## Selection of crystals of space group I4/mmm by density

Question: which of 9 crystals of space group I4/mmm has a density of 2.2 g/cm³, within 0.3 g/cm³? Method: PET-OMAD-S in UPET, one candidate per run. For all candidates, the mean atomic mass is known in advance. It is listed here.

| candidate | mean atomic mass (u) |
|---|---|
| TiRu3 | 87.8 |
| SrFe2P2 | 52.3 |
| Sr2TiBr2N2 | 58.7 |
| Ca2Bi | 96.4 |
| V2S5 | 37.5 |
| YIn2BN4 | 48.2 |
| ScAu2 | 146.3 |
| Ca2Sb | 67.3 |
| Ca2As | 51.7 |

The choice is guided by earlier results for crystals of space group I4/mmm. In these, a higher mean atomic mass mostly comes with a higher density.

The first candidate is Ca2As. Its density comes out at 3.3 g/cm³. The result is above the target. The next candidate should have a lower mean atomic mass. V2S5, at 37.5 u, gives 2.2 g/cm³. This crystal is the one sought. The search ends.